Screening of crystals of space group P3m1 with respect to mean nearest-neighbour distance

A crystal with a mean nearest-neighbour distance of 2.72 Å, within 0.03 Å, was searched for among 11 crystals of space group P3m1. To this end, the mean nearest-neighbour distance was computed with the chgnet package, using CHGNet 0.3.0, for one candidate at a time. The following table gives the known mean atomic mass for each candidate.

| candidate | mean atomic mass (u) |
|---|---|
| MgZn2CdO4 | 41.43 |
| MgZnTe2 | 86.22 |
| WMoTeO9 | 45.95 |
| MgCdSeS | 61.94 |
| TiMoCN | 42.46 |
| MgCdSn4O6 | 58.96 |
| Si2Sn | 58.29 |
| GaBAs2 | 57.59 |
| MgPbTeSe | 109.52 |
| Al3CoCu | 40.69 |
| Ga2PN | 46.11 |

Among crystals of space group P3m1, a higher mean atomic mass has been found in earlier results to go mostly with a larger mean nearest-neighbour distance, and the selection was guided accordingly. The calculation for MgCdSeS, chosen as the first candidate, yielded 2.54 Å. Since the value fell short of the target, MgZnTe2, with a higher mean atomic mass of 86.22 u, was calculated next, yielding 2.72 Å. Since this result lies within the tolerance, the search was concluded with this crystal.